## Search for a specific effective electron mass among crystals that contain copper

Among 10 crystals that contain copper, I looked for one with an effective electron mass of 0.27 mₑ (within 0.03 mₑ), calculating candidates one by one with LAK in VASP.

The band gap of each candidate is known from earlier calculations and is listed below.

```
candidate   structure  band gap (eV)
Li2VCuS4        P-42m           1.54
CuSiAsS           R3m           0.60
AlCuO2           R-3m           2.22
CuBiF4           R-3m           1.00
LiTaCu2Se4      P-42m           1.76
LiTaCu2S4       P-42m           2.10
Cu2WSnO6          R-3           0.72
CuBiO2           Immm           1.00
GaCuS2           P3m1           0.57
LiTaCu2Te4      P-42m           1.28
```

Earlier results for crystals that contain copper show that those with a larger band gap mostly also have a larger effective electron mass, and this is used to guide the choice of candidates. The first candidate is Cu2WSnO6, with a calculated effective electron mass of 0.95 mₑ. The value is too high. Moving to a smaller band gap, the next candidate was GaCuS2, with 0.57 eV, and it gave 0.27 mₑ. This is the crystal in question, and the search ends after two runs.